**Which strain along a shortest lattice vector under uniaxial stress gives SnS2 (single layer) the band gap we want**

The question here is at which strain along a shortest lattice vector under uniaxial stress the band gap of SnS2 (single layer) reaches 1.35 eV, within 0.01 eV. We answer it with PBE calculations in the unnamed plane-wave code. Runs can only be done at the following settings: 0, +1, +2 and +4 %.

The first run, at 0 %, gives 1.57 eV. The first run already used the setting at one end of the range, and the result came out too high. That leaves only the settings on one side, so the next run uses +1 %, which gives 1.51 eV. A linear estimate based on the last two runs lands at about +3.7 %. The run at the nearest setting, +4 %, gives 1.35 eV. This is close enough to the target of 1.35 eV, which ends the search after three runs.